The band gap of films that contain oxygen: locating a match

We look for a crystal with a band gap of 4.053 eV within 0.200 eV among 12 films that contain oxygen. Each candidate gets its own PBE calculation in CP2K 2026.2. From earlier calculations we already know the mean nearest-neighbour distance of every candidate. The table collects these values.

```
candidate	crystal structure	film	mean nearest-neighbour distance (Å)
TiO2(010)	Pbcn	8.4 Å	1.847
SrRuO3(001)	Pnma	5.5 Å	2.051
Ca2CuO3(001)	–	12 Å, Ca at the surface	2.092
SnO2(110)	I-42d	8.3 Å	1.970
LuYO3(11-20)	P3m1	7.2 Å	2.148
Ir2SnO6(001)	–	10 Å, Sn at the surface	1.970
SnSiO4(010)	Cmmm	9.7 Å	1.868
TaBiO4(110)	I4_1/amd	5.3 Å	1.917
Al2O3(0001)	R-3c	6.5 Å	1.791
RuO2(001)	rutile	7.7 Å	1.904
Cu3SeO2(101)	–	8 Å, Se at the surface	2.003
ScTaO4(100)	Cmmm	10.1 Å	1.936
```

To choose candidates, we use a trend from earlier results: among films that contain oxygen, a larger mean nearest-neighbour distance mostly comes with a smaller band gap.

The first candidate is SrRuO3(001), and its band gap comes out as 0.000 eV.

The result falls short of the target. Next comes Al2O3(0001), whose mean nearest-neighbour distance is smaller at 1.791 Å, and it yields 5.141 eV.

A linear estimate from the last two results suggests a mean nearest-neighbour distance of roughly 1.846 Å. The closest remaining candidate is TiO2(010) (1.847 Å), which yields 2.596 eV.

The search uses three runs in total. Its results and its guiding rule narrow the mean nearest-neighbour distance down to the range between 1.791 Å and 1.847 Å. The list of untried candidates contains nothing in that range, so we end the search with Al2O3(0001) as the closest case, at 5.141 eV.